## Search over strain along [010] under uniaxial stress for a chosen mean nearest-neighbour distance of AlIn3Sb3As (Pm)

Which strain along [010] under uniaxial stress brings the mean nearest-neighbour distance of AlIn3Sb3As (Pm) to 2.7283 Å, give or take 0.0007 Å? The answer comes from PBE calculations in ABINIT. At present, the runs are limited to 0, +1.2, +2.4 and +3.6 %.

A first calculation at 0 % yields 2.7193 Å. It is known that stretching a crystal usually moves its atoms apart. With the current value too low, the next setting is +1.2 %, and it gives 2.7247 Å. Drawing a straight line through the last two results puts the target near +2.0 %. The closest setting on offer, +2.4 %, gives 2.7284 Å. This is within the tolerance, so the search ends here.